At what pressure is the lattice parameter a of Ir2Si (P6_3/mmc) 4.1407 Å, to within 0.0030 Å? We find out with LDA calculations in SIESTA. Runs are possible only at 0, 5, 10 and 20 GPa.

We start at 10 GPa and get 4.1052 Å. The value so far is too low. Since pressure usually shortens the lattice parameters, the next run uses 5 GPa. It gives 4.1216 Å. By a straight line through the two latest runs, the target falls at about −0.8 GPa. The closest setting, 0 GPa, yields 4.1404 Å. The result is close enough to the target of 4.1407 Å. The search stops here.